I want to find which of 12 crystals that contain magnesium has a minimum direct gap of 1.364 eV, within 0.100 eV. I calculate the minimum direct gap for one candidate at a time with PBEsol in VASP. Before these runs, the structures were relaxed with PBE. Candidates with their mean atomic mass, known in advance:

| candidate | structure | mean atomic mass (u) |
|---|---|---|
| MgZn5Sn2Te8 | P3m1 | 101 |
| MgZnSn4O10 | Amm2 | 45 |
| Mg2TiGeO6 | R3 | 27 |
| SrMgCl4 | P4/mmm | 42 |
| MgZn2Se3 | Pmm2 | 65 |
| Mg2SiSnN4 | I-4 | 31 |
| Mg3Cd5O8 | Pm | 48 |
| Mg3Br4F2 | I4/mmm | 48 |
| Mg4Cu4AsP3 | P-43m | 43 |
| MgCO3 | Pnma | 17 |
| Mg3ZnO4 | P2/m | 25 |
| MgCdSe2 | P3m1 | 74 |

Earlier results for crystals that contain magnesium show that those with a higher mean atomic mass mostly have a smaller minimum direct gap. I use this to choose the next candidate.

First run: MgCdSe2, with a minimum direct gap of 1.193 eV.

That is too low, so next is a crystal with a lower mean atomic mass: MgZn2Se3, at 65 u. It gives 1.391 eV.

Close enough to 1.364 eV. This is the one.